At which biaxial strain in its plane does the ionisation energy of Bi2S3 (single layer) reach 6.747 eV, within 0.007 eV? We answer this with a series of rSCAN calculations in GPAW. Runs were possible at 0, +1.2, +2.4 and +3.6 % and at no other settings, which limits the question to these points.

Starting at 0 %, the calculation returns 6.700 eV.
With the first run at a limit of the range and its value too low, the search could move in one direction only. It turned next to +1.2 %, and the result was 6.732 eV.
Since the last change was in the right direction but too small, we go further to +2.4 % and obtain 6.769 eV.
The search ended without a match. The target of 6.747 eV lies between the results for +1.2 % and +2.4 %, which are adjacent among the available settings, yet both miss it by more than the tolerance. The nearest result is 6.732 eV, for +1.2 %, and linear interpolation places the target at about +1.7 %.